# Selecting a crystal by interlayer binding energy from sheets that contain sulfur

Candidates come from a set of 13 sheets that contain sulfur, and PBE+D3(BJ) calculations in VASP give the interlayer binding energy of each in turn until one reaches 0.202 J/m², within 0.010 J/m². The following table lists the layer spacing for each candidate, taken from earlier calculations.

| candidate | form | layer spacing (Å) |
|---|---|---|
| Ga2SeS | turned 180°, Se over S | 8.467 |
| In2SeS | turned 180°, Se over S | 8.938 |
| NbS2 | parallel, S over a hollow | 5.936 |
| TiSeS | parallel, Se over S | 6.348 |
| Al2SeS | parallel, Se over S | 8.575 |
| NbSeS | parallel, Se over a hollow | 6.073 |
| BeSiCS | turned 180°, S over S | 6.074 |
| MoS2 | parallel, S over a hollow | 6.027 |
| HfSeS | turned 180°, S over S | 6.032 |
| TaS2 | parallel, S over a hollow | 5.980 |
| Bi2S3 | turned 180°, S over S | 10.151 |
| Sb2TeSeS | parallel, Te over Sb | 9.779 |
| TiS2 | parallel, S over Ti | 5.816 |

Earlier results for sheets that contain sulfur show that those with a larger layer spacing mostly have a lower interlayer binding energy. This guides the choice of the next candidate.

The first candidate is TiSeS, with an interlayer binding energy of 0.347 J/m². This is too high, so the next candidate has a larger layer spacing: Ga2SeS, at 8.467 Å. It gives 0.196 J/m². The search therefore ends with this crystal as the one sought.